### A crystal with the target shear modulus among crystals of space group Pmm2 that contain phosphorus

This entry records a search among 13 crystals of space group Pmm2 that contain phosphorus for a shear modulus of 26.82 GPa, within 0.90 GPa. I run PET-OMAD-S in UPET for one candidate at a time.

I list the volume per atom of each candidate here, as known from earlier calculations.

| candidate | volume per atom (Å³) |
|---|---|
| GaInAsP | 24.00 |
| Ga4SbAs2P | 23.29 |
| TaNb5P6 | 15.52 |
| Al4GaInAs4P2 | 22.78 |
| GaBiSbP | 26.97 |
| Al3InAs3P | 23.44 |
| Sr3SbP | 39.73 |
| AlTlAsP | 24.82 |
| Al2InAuP4 | 21.58 |
| Al2In2As3P | 24.70 |
| In6Sb3AsP2 | 30.23 |
| Ga4Sb3P | 26.12 |
| In4As3P | 27.51 |

For crystals of space group Pmm2 that contain phosphorus, earlier results suggest that the shear modulus is mostly lower when the volume per atom is larger. I pick the next candidate with this in mind.

The first candidate is Ga4Sb3P, and its shear modulus comes out as 29.53 GPa.

Too high, so I move to a larger volume per atom and pick In4As3P (27.51 Å³). The result is 26.59 GPa.

I stopped here, since this crystal fits the target of 26.82 GPa.